### Finding the share of Se replaced by Te that sets the lattice parameter a of GaSe (single layer)

At which share of Se replaced by Te does the lattice parameter a of GaSe (single layer) reach 3.9776 Å, within 0.0200 Å? Calculations with PBE in GPAW 26.7.0 answer this. Only the values 0, 33.3, 50, 83.3 and 100 % can be sampled in the calculations.

The starting point is 83.3 %. It gives 4.0757 Å. Too high so far. To find the direction, a second run is made at 100 %, giving 4.1270 Å.

The last two runs, joined by a straight line, point to about 51 %. At 50 %, the nearest available setting, the result is 3.9708 Å. This is within the tolerance of the target. The search ends here.